Target: a band gap of 3.032 eV for CaGe2O5 (P-1), within 0.001 eV. I vary the strain along [010] under uniaxial stress and calculate with r2SCAN, using the unnamed plane-wave code. All structures had been relaxed with PBE first. My choice is limited to -1.5, 0, +1.5 and +3 %.

I start at +1.5 %. It gives 2.982 eV. Too low, direction unknown. I try -1.5 % and get 3.033 eV. That is within the tolerance, so I stop here. Between the runs, the exact target of 3.032 eV would lie at about -1.44 %.